Problem: from 12 crystals of space group Cm, find a crystal with a minimum direct gap of 5.889 eV (tolerance 0.100 eV). The minimum direct gap is computed with PBE0@PBE in GPAW for one candidate at a time. The crystal structures were relaxed beforehand with PBEsol.

The search is guided by the mean atomic mass, which is known for all candidates:

```
candidate     mean atomic mass (u)
MgZnTe2                         86
ZnCd3S4                         66
AlGaO3                          29
Mg2ZnHgTe4                     103
Al3Ga5N8                        34
Zn2SeS                          60
Al2GaBSb2As2                    66
Al3Ga2InSb6                     89
Mg2ZnHgS4                       55
Mg5HgTe5S                       83
Ga3SbAsP                        73
Ta2BiPSe4O4                     82
```

For crystals of space group Cm, earlier results suggest that a higher mean atomic mass usually comes with a smaller minimum direct gap, so the choice follows that trend.

The calculation for Zn2SeS, the first candidate, gives a minimum direct gap of 3.540 eV.

The last value is too low. Choosing a lower mean atomic mass leads to AlGaO3, with a mean atomic mass of 29 u, which gives 5.927 eV.

The search ends here after two runs: this crystal meets the target.